# Search over share of Ga replaced by Al for a target lattice parameter a of Ga2In2SeS3 (single layer)

This section determines the share of Ga replaced by Al for which Ga2In2SeS3 (single layer) has a lattice parameter a of 3.7806 Å, with a tolerance of 0.0020 Å. The calculations were done with UPET at the PET-OMat-S level. Calculations are available only at the following settings: 0, 25, 50, 75 and 100 %.

The first run, at 75 %, gives 3.7925 Å.
The value is too high, and the direction of change is not yet known, so a second run is made at 25 %, giving 3.8089 Å.
Reversing the direction, a run at 100 % gives 3.7818 Å.
The deviation from the target is within the tolerance, which ends the search.